**Looking through crystals of three elements for a given band gap**

This section describes a search among 9 crystals of three elements for a band gap of 4.06 eV, allowing 0.05 eV. Candidates are calculated one at a time with PW91 in Quantum ESPRESSO 7.5. The crystal structures used here had been relaxed beforehand with PBEsol.

The known values of the mean atomic mass for all candidates are collected in the table below.

| candidate | structure | mean atomic mass (u) |
|---|---|---|
| GaInN2 | P3m1 | 53.14 |
| Ni3PtSi4 | Pm | 60.44 |
| CoPtO2 | R-3m | 71.50 |
| LaAlO3 | R-3c | 42.78 |
| ScInN2 | R3m | 46.95 |
| ErNbS4 | I-4m2 | 64.73 |
| TiCdAs2 | R3m | 77.53 |
| TlBiS2 | R-3m | 119.37 |
| Pd6Si2Ge | P-6 | 85.26 |

To guide the choice, we rely on earlier results for crystals of three elements: in these, a higher mean atomic mass is mostly found together with a smaller band gap.

The first candidate is ScInN2. Its band gap is 1.32 eV.

We are below the target, so a crystal with a lower mean atomic mass comes next. For LaAlO3, with 42.78 u, the value is 4.07 eV.

The result agrees with the target within the tolerance, so the search ends with this crystal.